Which of 11 crystals that contain germanium has a band gap of 0.25 eV, within 0.03 eV? The band gap is calculated with vdW-DF-C09 in SIESTA for one candidate at a time. All crystal structures come from a prior relaxation with rev-vdW-DF2. The mean atomic mass of each candidate is already known:

```
candidate,mean atomic mass (u)
GeBi2Te4 (R3m),143.0
CuGeSb2Te5 (P3m1),113.1
Ge2TeSe (Pmc2_1),88.0
MgGeO2 (Amm2),32.2
Ge3Sn4Pb4C5 (P3m1),98.8
Zr4Ge3Pb4C5 (P3m1),92.0
AlGe2SbSe5 (P3m1),76.5
ScGe2SbSe5 (P3m1),78.5
GeSnTeSe (Pmn2_1),99.5
Hf4Ge3Pb4C5 (P3m1),113.8
GeSb2Te4 (R3m),118.1
```

For crystals that contain germanium, earlier results indicate that band gaps mostly fall as mean atomic masses rise. Candidates are chosen accordingly.

Ge2TeSe is calculated first: 0.40 eV.

A candidate with a higher mean atomic mass should bring the value down. The next one is GeSnTeSe, whose mean atomic mass is 99.5 u, and it gives 0.22 eV.

With a target of 0.25 eV, this crystal meets the criterion, and no further crystals are needed.